Here is how I searched the 14 crystals of space group P-6m2 for one with a maximum zone-centre phonon frequency without LO shift of 420.04 cm⁻¹, to within 20.00 cm⁻¹. Each maximum zone-centre phonon frequency without LO shift was calculated separately with PBE+D3(BJ) in the unnamed code.

For each candidate, the volume per atom is known from earlier calculations. Here they are:

| candidate | volume per atom (Å³) |
|---|---|
| YPbPI2 | 41.55 |
| NbMoS4 | 17.99 |
| PtSeS | 18.71 |
| ZrMoS4 | 19.34 |
| Nb2Se3S | 20.64 |
| AlBAsN | 14.92 |
| InBAsN | 17.97 |
| GaBAsN | 15.77 |
| WTeSe | 21.96 |
| ZnGeN2 | 12.93 |
| NbSeS | 19.98 |
| NbPF | 15.47 |
| TiWO4 | 11.40 |
| ReMoP2Cl2 | 16.47 |

Among crystals of space group P-6m2, a larger volume per atom has mostly gone with a lower maximum zone-centre phonon frequency without LO shift in earlier results, which helped decide which candidate to try.

For TiWO4, the first one I calculated, the result was 727.41 cm⁻¹.

That is too high, so next I took a crystal with a larger volume per atom: Nb2Se3S, whose volume per atom is 20.64 Å³. It gave 363.15 cm⁻¹.

The last two results, joined by a straight line, point to a volume per atom of about 19.20 Å³. Among the remaining crystals ZrMoS4 is closest, with 19.34 Å³, and it gave 425.17 cm⁻¹.

This is therefore the crystal the search was meant to find, reached after three runs.